For ScAlN2 (P4/mmm), the pressure is varied until the volume per atom equals 9.910 Å³ within 0.020 Å³. All runs use PBE in CP2K 2026.2. Calculations are possible at 0, 3, 6 and 9 GPa and at no other setting.

The search begins at 0 GPa, which gives 10.173 Å³. So far the result is too high. It is known that pressure lowers the volume per atom. The next setting was therefore 6 GPa, which gave 9.904 Å³. This result lies within the tolerance, so no further runs are needed. Total: two runs.